I looked for the pressure at which ZnO (zinc blende) has a lattice parameter a of 4.4871 Å, within 0.0040 Å. The runs used PBEsol in VASP. We can only run it at 0, 2, 4 and 8 GPa.

I began with a run at 0 GPa. It came out at 4.5586 Å.

The value so far is too high. We know that pressure usually shortens the lattice parameters. So I tried 2 GPa next. It gives 4.5385 Å.

A straight line through the two latest results hits the target near 7.1 GPa. The nearest setting is 8 GPa, and there the result was 4.4847 Å.

This lies within the tolerance of the target. The search took three runs.